Our aim is a mean nearest-neighbour distance of 1.959 Å for Al3GaIn2N6 (P31m), within 0.020 Å, by choosing the share of N replaced by P. We find the right setting through PBE calculations done with VASP. Only the following settings can be computed: 0, 33.3, 50, 83.3 and 100 %.

Our starting point is 50 %. There the result is 2.086 Å. The value is above the target. With only one run we cannot yet tell the direction, so we try 33.3 % next, which gives 2.048 Å.

The last step went the right way but not far enough, so we go further, to 0 %. This gives 1.952 Å. With this, the target of 1.959 Å is met within the tolerance, and we stop. An interpolation between the runs places 1.959 Å exactly at about 2.4 %.